Let me now determine at which strain along [110] under uniaxial stress the transverse strain of SrCaZrTiO6 (P4/n) equals 0.525 % to within 0.050 %. I calculate it with PBE, running VASP 6.6.1. My calculations are limited to the following settings: -2.4, -1.2, +1.2 and +2.4 %.

My first calculation is at -1.2 %. It gives 0.243 %. The value so far is too low. Since a crystal that is stretched in one direction usually shrinks across it, I move to -2.4 %, which gives 0.490 %. That is within the tolerance, so I stop here.